### Finding a crystal with a chosen transverse speed of sound among crystals that contain cadmium

This entry searches 9 crystals that contain cadmium for a transverse speed of sound of 1.94 km/s. A deviation of 0.05 km/s is accepted. Each candidate is calculated in turn with PET-OMat-S in UPET 0.3.1. Each candidate has a mean nearest-neighbour distance from earlier calculations. These values are collected in the table.

| candidate | mean nearest-neighbour distance (Å) |
|---|---|
| Cd5HgSeS5 (P31m) | 2.583 |
| AlCd2O4 (spinel) | 1.958 |
| ZnCdNi4O8 (I-4) | 1.948 |
| CdTe (P3_121) | 2.895 |
| HgCdTe2 (P-4m2) | 2.875 |
| MgCd3S4 (P-43m) | 2.511 |
| BeCd2Te3 (P3m1) | 2.659 |
| ZnCdSn2As2P2 (P1) | 2.498 |
| Be4CdSe3S2 (I-4m2) | 2.234 |

For crystals that contain cadmium, the mean nearest-neighbour distance and the transverse speed of sound tend to move in opposite directions. A larger mean nearest-neighbour distance usually means a lower transverse speed of sound. The search uses this pattern.

For BeCd2Te3, the first candidate, the transverse speed of sound is 1.72 km/s. A result that is too low calls for a smaller mean nearest-neighbour distance. The candidate MgCd3S4 has 2.511 Å. It yields 2.14 km/s. The linear estimate from the last two results is a mean nearest-neighbour distance of roughly 2.581 Å. Cd5HgSeS5, with 2.583 Å, is the closest of those left, and its result is 1.79 km/s. The search ends without a match. The results so far and the rule that guided the search place the wanted mean nearest-neighbour distance between 2.511 Å and 2.583 Å. No untried candidate has a mean nearest-neighbour distance in that range. The closest result was that of Cd5HgSeS5, at 1.79 km/s.